The question here is which of 14 crystals that contain oxygen has a net spin moment per atom of 0.484 μB, within 0.010 μB. The net spin moment per atom is calculated one candidate at a time with RPBE in VASP 6.6.1. A separate method, PBEsol, was used to relax the crystal structures before these calculations were made. Earlier calculations give the density of states near the Fermi level for every candidate, as shown in the following table.

```
candidate,DOS within 0.2 eV of the Fermi level (states/eV per atom)
La2VAlO6 (P4/mmm),0.22
VSeO (Pmn2_1),0.55
NbVO4 (Imm2),0.17
BaRu2PbO6 (I-42m),0.44
Ti2O3 (R3m),0.63
CaRu2PbO6 (I-42m),0.61
SrCoO3 (cubic perovskite),0.70
FeRuAs2O6 (R3m),0.65
VSO (Pmn2_1),0.46
La2AlFeO6 (P4/mmm),0.26
VTeO (Pmn2_1),0.58
SrRu2PbO6 (I-42m),0.49
FeRuBi2O6 (R3),0.65
FeRuSb2O6 (R3),0.64
```

Earlier results for crystals that contain oxygen show that those with a higher density of states near the Fermi level mostly also have a larger net spin moment per atom. This was used to guide the choice of candidates.

Starting with La2AlFeO6, the net spin moment per atom comes out as 0.248 μB.

This is too low, so the next candidate has a higher density of states near the Fermi level: CaRu2PbO6, with 0.61 states/eV per atom. It gives 0.290 μB.

The value is too low. The next choice is therefore SrCoO3, which has a higher density of states near the Fermi level of 0.70 states/eV per atom, and its result is 0.477 μB.

This matches the target of 0.484 μB within the tolerance, so the search among the crystals ends here.